At which pressure does the volume per atom of Sr2HfTiO6 (P4/mmm) reach 13.49 Å³, within 0.03 Å³? This is determined by calculations with revPBE in SIESTA 5.4.2. Runs are possible only at the following settings: 0, 3, 6 and 9 GPa.

Run 1, at 9 GPa: 12.81 Å³. Result so far: too low. It is known that pressure lowers the volume per atom. Accordingly, 6 GPa was run next and gave 13.01 Å³. The linear estimate is about -1.2 GPa. Nearest setting: 0 GPa. Result: 13.49 Å³. This is within the tolerance, and the search ends.